Ca5Ge3H (I4/mcm): adjusting shear strain between [100] and [001] to reach a set mean nearest-neighbour distance

We looked for the shear strain between [100] and [001] at which Ca5Ge3H (I4/mcm) has a mean nearest-neighbour distance of 2.5524 Å, to within 0.0007 Å, using PBE+D3(BJ) in CP2K 2026.2. Only the settings 0, +2.25, +4.5 and +6.75 % were available for the runs.

At 0 %, the first calculation gave 2.5626 Å.
After the first run at the end of the range gave too high a value, the only settings left were on one side of it. We ran +4.5 % next. The result was 2.5538 Å.
The direction was right, but the step fell short. We went further, to +6.75 %, and got 2.5502 Å.
Results for +4.5 % and +6.75 %, two neighbouring settings, enclosed the target of 2.5524 Å. Both lay outside the tolerance, so the search stopped without a match. Of the two, +4.5 % was closer with 2.5538 Å, and a linear estimate put the target at about +5.4 %.